Objective: identify which of 13 crystals of space group Amm2 has a band gap of 1.0 eV, within 0.2 eV. The band gap is calculated with r2SCAN in GPAW 26.7.0, one candidate at a time. Candidate formation energies from earlier calculations are tabulated below.

| candidate | formation energy (eV/atom) |
|---|---|
| MgZn2CdO4 | −1.77 |
| Ta3Nb3Ga4 | −0.38 |
| ZrW3Si8 | −0.06 |
| AlGaIn6Se8 | −0.64 |
| Sc2TiFeO6 | −3.03 |
| IrRu5WMo | −0.14 |
| Zr3HfO8 | −3.74 |
| AlGaIn6Te8 | −0.40 |
| Ta3B2C | −0.41 |
| IrMoO5 | −1.40 |
| CaTiO3 | −3.37 |
| Al3GaSb3As | −0.31 |
| KScHf2O6 | −3.35 |

Within crystals of space group Amm2, earlier results link a higher formation energy to a smaller band gap in most cases. The selection relies on this.

First run: Zr3HfO8, giving 4.7 eV.

The result is above the target, so the next candidate has a higher formation energy: Ta3B2C, at −0.41 eV/atom. It gives 0.0 eV.

From a straight line through the two latest results, the target corresponds to a formation energy of about −1.12 eV/atom. The next candidate is IrMoO5, at −1.40 eV/atom, with a result of 0.0 eV.

To raise the value, a crystal with a lower formation energy is taken: MgZn2CdO4, at −1.77 eV/atom. Its result is 1.1 eV.

The target of 1.0 eV is met by this crystal, and the search stops here.